At which biaxial strain in the (0001) plane does Ga2In2TeSe3 (P3m1) have a density of 5.58 g/cm³? Tolerance 0.01 g/cm³. Runs use PBE+D3(BJ) in GPAW 26.7.0. We can compute at -2.4, -1.6, -0.8 and 0 % and at no other settings.

At -1.6 % the value is 5.52 g/cm³. So far the value is too low. We know that stretching a crystal usually lowers its density. That points to -2.4 %, which gives 5.58 g/cm³. The result is within the tolerance. The search is finished after two runs.